Which of these 11 crystals that contain indium reaches a minimum optical phonon frequency of 46 cm⁻¹ (within 2 cm⁻¹)? We check one candidate after another with PET-OMat-S calculations in UPET 0.3.1.

The table below lists the volume per atom for each candidate, as found in earlier calculations.

```
candidate          volume per atom (Å³)
Y4InN5 (Immm)                    14.434
In2CuAg3Sn2 (Pm)                 21.540
InNi3AuBi (P3m1)                 16.035
AlInAsP (Pmm2)                   24.823
In6Sb5As (P-4m2)                 35.325
Al8GaInAs10 (Cm)                 24.106
LaIn2N3 (P-3m1)                  14.781
Ga3InSb2N6 (P31m)                14.870
GaIn3P4 (R3m)                    25.053
NbInNi2 (P4/mmm)                 15.456
InCuAuSb (P3m1)                  21.241
```

In earlier results for crystals that contain indium, the crystals with a lower minimum optical phonon frequency were mostly the ones with a larger volume per atom, so we use the volume per atom to guide the search.

Our first calculation is for LaIn2N3. The result is 57 cm⁻¹. To bring the value down, we choose a crystal with a larger volume per atom, namely NbInNi2 (15.456 Å³). The result is 94 cm⁻¹. The result for NbInNi2 went the wrong way, so the volume per atom alone does not decide it. We continue with the search. To bring the value down, we choose a crystal with a larger volume per atom, namely GaIn3P4 (25.053 Å³). The result is 45 cm⁻¹. This is close enough to the target of 46 cm⁻¹, so the search ends with this crystal after three runs.